# Crystals that contain silver: search for a set shear modulus

The aim was to find which of 14 crystals that contain silver had a shear modulus of 65 GPa, within 2 GPa. The shear modulus was calculated with PET-OMat-S in UPET, one candidate at a time.

Values of the volume per atom, taken from earlier calculations, were available for all candidates and are listed below.

```
candidate	structure	volume per atom (Å³)
LiAg	CsCl type	16.1
In3Ag5	P-3m1	21.2
SrCoAgAs2	P4/nmm	19.4
LiMg3Ag4	Im-3m	18.0
AlAgPtRh	Pmmm	15.2
NiCuAg2Sn2	Immm	18.3
Ta2AgSb3	P-4m2	21.2
LiAgCl2	P3m1	24.3
NiAgIr2	P4/mmm	14.3
Ag2Mo	Immm	16.8
AgAuSn2	P3m1	24.0
In2Ni4CuAg	Pm	14.1
Co2Ag	I4/mmm	13.3
TaCo2Ag	Heusler	13.7
```

Earlier results for crystals that contain silver had shown that those with a larger volume per atom mostly had a lower shear modulus. This guided the choice of candidates.

First, NiAgIr2 was calculated, giving 80 GPa. This was too high, so a crystal with a larger volume per atom came next: Ag2Mo, with 16.8 Å³. It gave 36 GPa. From the last two results, a straight line gave a volume per atom of roughly 15.2 Å³ for the target. AlAgPtRh, with 15.2 Å³, was nearest among those left and gave 49 GPa. After three runs, the search was closed with no crystal found. The guiding rule and the earlier results placed the volume per atom of the wanted crystal between 14.3 Å³ and 15.2 Å³. No candidate left to try lay in this interval. The nearest value obtained was 80 GPa, for NiAgIr2.